For In2PI (P-6m2), I searched for the pressure that brings the volume per atom to 34.50 Å³ ± 0.30 Å³. All runs used rev-vdW-DF2 in Quantum ESPRESSO. The available settings are limited to 0, 1, 2 and 4 GPa, and I have no runs at any other value.

The first run, at 0 GPa, gave 37.89 Å³. So far the result is too high. It is known that pressure lowers the volume per atom. On that basis I continued with 1 GPa, which gave 35.45 Å³.

The last step went the right way but not far enough, so I ran 2 GPa next. It gave 33.91 Å³. I found no setting that gives 34.50 Å³ within the tolerance. The settings 1 GPa and 2 GPa are adjacent, and their results lie on either side of the target without reaching it. Of the two, 2 GPa comes closest with 33.91 Å³. Interpolating linearly, the target would be reached at about 1.6 GPa.